The aim is the biaxial strain in the (001) plane that brings the in-plane stress of Ta6NbC7 (Immm) to -3.953 GPa within 0.700 GPa. The calculations use PBEsol in the unnamed plane-wave code. Calculations are available only at -1, -0.5, +0.5 and +1 %.

We begin at -1 %, which gives -7.436 GPa. It is known that more stretching needs more tensile stress. As the result was too low, the search moved to +0.5 % and obtained 3.537 GPa.

The linear estimate from the last two runs places the target near -0.52 %. We run at -0.5 %, the closest available setting, and obtain -3.643 GPa. With this, the search for -3.953 GPa is complete after three runs.